Target: a lattice parameter a of 2.9044 Å for B2CS (R3m), within 0.0007 Å. Setting varied: pressure. Method: PET-OMat-S in UPET. For this question, the choice is limited to 0, 1.5, 3 and 4.5 GPa, since those are the only settings at which runs are possible.

Run 1 is at 0 GPa and yields 2.9082 Å. At this point the result is too high. It is known that pressure usually shortens the lattice parameters. Following that, the next run uses 3 GPa, and the value there is 2.9008 Å.

The last two runs suggest, by a straight line, a setting of about 1.5 GPa. At 1.5 GPa, the closest available, the result is 2.9039 Å. The target is met at 1.5 GPa, with 2.9039 Å.